The aim is to find the share of Ge replaced by Si at which the lattice parameter a of NiPd2PtGe4 (Pm) reaches 5.4580 Å within 0.0090 Å. Each run uses PBEsol in Quantum ESPRESSO. Only the settings 0, 25, 50, 75 and 100 % are available for calculation.

The search starts at 25 %, which gives 5.5811 Å. The value is too high. The direction is not yet known, so a further run is made at 75 %. It yields 5.5002 Å.

The direction was right, but the step was short. At 100 %, further on, the result is 5.4535 Å. This result matches the target of 5.4580 Å within the tolerance. The search ends here, after three runs. An interpolation between the runs gives about 97.6 % for exactly 5.4580 Å.

The table below summarizes the runs described above in their original sequence.

```json
[
  {"share replaced (%)": 25, "a (Å)": 5.5811},
  {"share replaced (%)": 75, "a (Å)": 5.5002},
  {"share replaced (%)": 100, "a (Å)": 5.4535}
]
```